Locating a crystal with a set maximum zone-centre phonon frequency without LO shift among crystals of space group Pm

Calculations with PET-MAD-S 1.6+D3(BJ) in UPET 0.3.1 are made for one candidate at a time to find which of 9 crystals of space group Pm has a maximum zone-centre phonon frequency without LO shift of 172 cm⁻¹ to within 20 cm⁻¹.

The volume per atom of each candidate is known from earlier calculations and is listed below.

```
candidate    volume per atom (Å³)
Sb4Se3S3                     26.1
BiSb3Te3Se3                  30.5
Y3Sc2InN6                    13.1
ZnHg3SeS3                    24.8
In10SbAsP8                   26.4
Mo4Te2Se3S3                  20.7
Si4GeSnN8                    11.5
MgZn2CdSe4                   24.6
HfMoO5                       13.3
```

Among crystals of space group Pm, a larger volume per atom has mostly gone with a lower maximum zone-centre phonon frequency without LO shift in earlier results, and the search uses this to choose the next candidate.

Run 1: ZnHg3SeS3, 297 cm⁻¹.

The value exceeds the target. Next is In10SbAsP8, which has a larger volume per atom (26.4 Å³). Result: 337 cm⁻¹.

The value for In10SbAsP8 went the wrong way, which shows that volume per atom is not all that counts. The search proceeds. Since the result is above target, BiSb3Te3Se3 is chosen for its larger volume per atom of 30.5 Å³. It gives 184 cm⁻¹.

That matches the target of 172 cm⁻¹, so this crystal is the one sought. The search is complete after three runs.